So, for Y4P2Se3 (P-43m): which share of Se replaced by S brings its lattice parameter a to 6.550 Å, to within 0.009 Å? We'll work it out with PBE, using Quantum ESPRESSO 7.5. The runs are limited to 0, 33.3, 66.7 and 100 %, with nothing in between.

Our first run is at 100 %, and it comes out at 6.433 Å. Too low on the first try, and that was at the end of the range, so there is nothing further in that direction. We go to 66.7 %, which comes out at 6.487 Å. If you draw a straight line through the last two points, it reaches the target near 28 %. So we go to 33.3 %, the closest available, and get 6.554 Å. This result meets the target within the tolerance, and with three runs made, we're finished.